### Matching a set Fermi velocity: survey of crystals that contain bismuth

Which of 9 crystals that contain bismuth has a Fermi velocity of 6.7 ×10⁵ m/s, within 0.1 ×10⁵ m/s? Candidates are calculated one by one, using r2SCAN+rVV10 in VASP 6.6.1.

Previous calculations provide the mean nearest-neighbour distance for each candidate, as follows.

```
candidate,mean nearest-neighbour distance (Å)
BiSb (P4/mmm),3.155
InBi (P4/nmm),3.093
MgHfBi2 (R-3m),2.997
InAuPdBi (F-43m),3.016
PtBi2 (I4/mmm),2.964
LaPbBi2 (P4/mmm),3.461
In2BiSb (P4mm),3.021
SnBiBr (P3m1),3.101
HgSnBi2 (R3m),2.888
```

In crystals that contain bismuth, earlier calculations show the Fermi velocity tending to be higher when the mean nearest-neighbour distance is larger. Candidates are chosen with this in mind. The first calculation, for InAuPdBi, yields 5.3 ×10⁵ m/s. Next comes SnBiBr, chosen for its larger mean nearest-neighbour distance of 3.101 Å because the last result was too low, and it yields 8.1 ×10⁵ m/s. From the last two results, a linear estimate puts the target at a mean nearest-neighbour distance of roughly 3.058 Å. Among those left, InBi is nearest with 3.093 Å. It yielded 6.7 ×10⁵ m/s. The search is complete after three runs: InBi, with a value of 6.7 ×10⁵ m/s.